Candidates among crystals of space group P3m1 that contain carbon with a prescribed density of states near the Fermi level

To find a crystal with a density of states near the Fermi level of 0.281 states/eV per atom (tolerance 0.010 states/eV per atom) among 9 crystals of space group P3m1 that contain carbon, we calculated candidates individually with PBE in CP2K. Values of the volume per atom from earlier calculations are available for all candidates and are collected in the table below.

```json
[
  {"candidate": "Ge5Sn2C", "volume per atom (Å³)": 24.13},
  {"candidate": "Si2Ge5C", "volume per atom (Å³)": 20.09},
  {"candidate": "NbSi3Ge2C2", "volume per atom (Å³)": 14.54},
  {"candidate": "SiSn2C", "volume per atom (Å³)": 22.41},
  {"candidate": "TiTaWC3", "volume per atom (Å³)": 10.55},
  {"candidate": "Nb2MoCN2", "volume per atom (Å³)": 10.79},
  {"candidate": "Si5C", "volume per atom (Å³)": 16.92},
  {"candidate": "Si3Ge2SnC2", "volume per atom (Å³)": 16.25},
  {"candidate": "Ta2VCN2", "volume per atom (Å³)": 10.35}
]
```

For crystals of space group P3m1 that contain carbon, earlier results indicate that the density of states near the Fermi level is mostly lower where the volume per atom is larger. This served as a guide in the search. Starting with Si3Ge2SnC2, we obtain a density of states near the Fermi level of 0.217 states/eV per atom. The result falls short of the target. Moving to a smaller volume per atom, we calculated NbSi3Ge2C2 (14.54 Å³) and obtained 0.278 states/eV per atom. No other candidates were needed, because this crystal meets the target of 0.281 states/eV per atom within the tolerance.